Worked example: tuning the minimum direct gap of SnSe2 (CdI2 type) through the number of layers

Problem: at which number of layers does the minimum direct gap of SnSe2 (CdI2 type) reach 0.869 eV, within 0.002 eV? We answer this with PBEsol+D3(BJ) calculations in GPAW 26.7.0. Before these calculations, all structures were relaxed with a different method, PBE+D3(BJ). Calculations are available only at the following settings: 1, 2, 3 and 5 layers.

At 1 layer, the first result is 1.070 eV. Our first choice was an extreme setting, and it produced a value that is too high. Only one side of the range is left to search. Running 3 layers gives 0.869 eV. That value lies close enough to the target of 0.869 eV, and the search stops after two runs.